## Selecting a crystal with a prescribed density from crystals that contain arsenic

To find a density of 6.05 g/cm³ within 0.20 g/cm³ among 13 crystals that contain arsenic, the candidates are calculated one by one with PBE in VASP 6.6.1. Each candidate's mean atomic mass is known in advance and appears in the following table.

```
candidate  structure  mean atomic mass (u)
Y2AsN         P4/mmm                    67
Al3B2As       I4/mmm                    30
CsTlAs        P4/nmm                   137
YAs4           Im-3m                    78
LaRuAsO       P4/nmm                    83
In5Sb3As2       P2/m                   109
AsI           P4/mmm                   101
Ga3As           R-3m                    71
NbAs         WC type                    84
SbAs2         P6/mmm                    91
As2CO3        P4/mmm                    35
AsSe2         P6/mmm                    78
Sc7As          P-3m1                    49
```

Earlier results for crystals that contain arsenic show that those with a higher mean atomic mass mostly have a higher density. This guides the choice of candidates.

For AsSe2, the first candidate, the calculation gives 6.26 g/cm³. To bring the value down, the next candidate is Y2AsN, with a lower mean atomic mass of 67 u. Its result is 5.51 g/cm³. Because the result is too low, Ga3As is calculated next. Its mean atomic mass of 71 u is higher, and it yields 5.93 g/cm³. This crystal matches the target 6.05 g/cm³, so the search stops here after three runs.